To answer at which biaxial strain in the (001) plane the volume per atom of Pt5Rh3 (I4/mmm) reaches 14.95 Å³ within 0.01 Å³, runs with PET-OMat-S in UPET 0.3.1 are carried out. Within this work, runs are possible at -0.5, 0, +0.5 and +1 % and at no other settings.

A first run is made at 0 % and gives 15.01 Å³. It is known that stretching a crystal usually gives it more volume. With the present value too high, the next run therefore uses -0.5 %, which yields 14.95 Å³. The tolerance is satisfied at this point, which concludes the search.